# Mean nearest-neighbour distance of VFeSb (half-Heusler) as a function of pressure

The aim was to find the pressure that brings the mean nearest-neighbour distance of VFeSb (half-Heusler) to 2.4527 Å, within 0.0020 Å. I calculated it with PBEsol in VASP. My runs can be set up at 0, 2, 4, 6 and 8 GPa and nowhere else.

I started at 0 GPa, which gives 2.4778 Å.

So far the value is too high. Since pressure usually brings the atoms closer together, I moved to 2 GPa, which gives 2.4688 Å.

A straight line through the two latest runs points to about 5.6 GPa. The nearest available setting is 6 GPa, where I obtained 2.4521 Å.

This is within the tolerance, so I ended the search here.

The runs described above are listed below in chronological order.

| pressure (GPa) | mean nearest-neighbour distance (Å) |
|---|---|
| 0 | 2.4778 |
| 2 | 2.4688 |
| 6 | 2.4521 |